Which of 10 crystals of space group Pm has a formation energy of -0.69 eV/atom, to within 0.08 eV/atom? Candidates are calculated one after another with r2SCAN in GPAW 26.7.0.

The table below shows the volume per atom of each candidate, as obtained in earlier calculations.

| candidate | volume per atom (Å³) |
|---|---|
| SiGe5P8 | 22.906 |
| CoPt2RuSi4 | 13.876 |
| Sn6Pb2Te2Se5S | 29.491 |
| MgZnCd2O4 | 13.879 |
| Hf2SiSnO8 | 11.236 |
| Ge11Sn5 | 26.530 |
| ZrTa3Si3Ge | 16.047 |
| Ti3TaSi3Ge | 15.123 |
| Ni2PtRuSi4 | 13.234 |
| Si2Ge3Pb2C | 22.743 |

Among crystals of space group Pm, earlier results indicate that a larger volume per atom mostly goes with a higher formation energy. The choice of candidates follows this trend. For the first candidate, ZrTa3Si3Ge, the calculation yields -0.47 eV/atom. That is too high, so the next candidate has a smaller volume per atom: Ti3TaSi3Ge, at 15.123 Å³. It gives -0.67 eV/atom. The deviation from the target is within the tolerance, which identifies this crystal as the one sought.